Among 15 crystals of four elements, a crystal with a transverse speed of sound of 2.4 km/s is sought, with a tolerance of 0.1 km/s. Each candidate is calculated in turn, using PET-OMat-S in UPET. The table below lists the mean nearest-neighbour distance for each candidate. The values come from earlier calculations.

| candidate | structure | mean nearest-neighbour distance (Å) |
|---|---|---|
| Al3In2BN6 | P1 | 1.821 |
| NbW2Si3Ge3 | I4mm | 2.671 |
| Mg3ZnCd2Te6 | P31m | 2.769 |
| Li4Zn4AsP3 | P-43m | 2.505 |
| Sc2FeSbO6 | Cm | 1.945 |
| In4As2PN | Cm | 2.417 |
| FeCoNi2Si8 | P4mm | 2.312 |
| MgCdHgSe3 | P3m1 | 2.649 |
| Co5Ni2SiGe3 | P-6m2 | 2.334 |
| MnFeNi5Pd | Pmm2 | 2.510 |
| ZnIn2TeSe3 | Cm | 2.572 |
| YSc2In3N6 | Cm | 2.302 |
| W2SiGeO8 | Cmm2 | 1.888 |
| Al2GaAsP2 | Cm | 2.401 |
| AlGaFe4O8 | F-43m | 1.916 |

Among crystals of four elements, a larger mean nearest-neighbour distance mostly goes with a lower transverse speed of sound, as earlier results show. The search uses this to choose the next candidate.

The search starts with Al2GaAsP2, which gives 3.6 km/s.

The result is above the target. The next candidate, Mg3ZnCd2Te6, has a larger mean nearest-neighbour distance of 2.769 Å and gives 1.7 km/s.

Line through the last two results: mean nearest-neighbour distance ≈ 2.633 Å. Nearest candidate left is MgCdHgSe3 at 2.649 Å. It gives 1.7 km/s.

A result that is too low calls for a smaller mean nearest-neighbour distance. The candidate In4As2PN has 2.417 Å. It yields 2.3 km/s.

The result meets the target of 2.4 km/s within the tolerance. This crystal is the one sought, and the search ends after four runs.